Screening crystals that contain tin for a required density

Among 14 crystals that contain tin, we want the one whose density lies within 0.10 g/cm³ of 4.56 g/cm³. We calculate the density for one candidate at a time with PBE, using VASP 6.6.1. The mean atomic mass is already known for every candidate and is listed below.

| candidate | mean atomic mass (u) |
|---|---|
| SiGe3SnPbN8 (Pm) | 48.9 |
| CdSnO3 (Cm) | 55.8 |
| Sn4As (I4/mmm) | 110.0 |
| BaSn2PbO6 (P4/mmm) | 67.8 |
| LaFePtSn2 (I-4m2) | 125.5 |
| GeSn2Pb4C (P3m1) | 143.9 |
| Ge5Sn3 (P3m1) | 89.9 |
| Ba3Sn2O7 (I4/mmm) | 63.5 |
| Si9Sn (I-4m2) | 37.1 |
| HfPt2SnS8 (C2/m) | 78.7 |
| Y2GaSn2As (Amm2) | 93.3 |
| Si4Ge4SnC3 (Cm) | 46.5 |
| LiAlSn2O6 (P4/mmm) | 36.7 |
| Si6SnPb (R3m) | 61.8 |

In earlier results for crystals that contain tin, candidates with a higher mean atomic mass mostly showed a higher density. That trend guides the selection here. Starting with Y2GaSn2As, we obtain 6.40 g/cm³. That is above the target, so the next candidate should have a lower mean atomic mass: CdSnO3, whose mean atomic mass is 55.8 u. It gives 6.98 g/cm³. With CdSnO3, the value moved further from the target, which the rule of thumb did not predict. Mean atomic mass alone is not enough, so we keep searching. Since the value is too high, the next choice is Si9Sn, whose mean atomic mass of 37.1 u is lower. It yields 2.84 g/cm³. The last two results, joined by a straight line, indicate a mean atomic mass of about 44.9 u. The next candidate is therefore Si4Ge4SnC3, whose mean atomic mass of 46.5 u is closest, and the calculation gives 4.53 g/cm³. This is close enough to the target, and the search among the candidates ends here after four runs.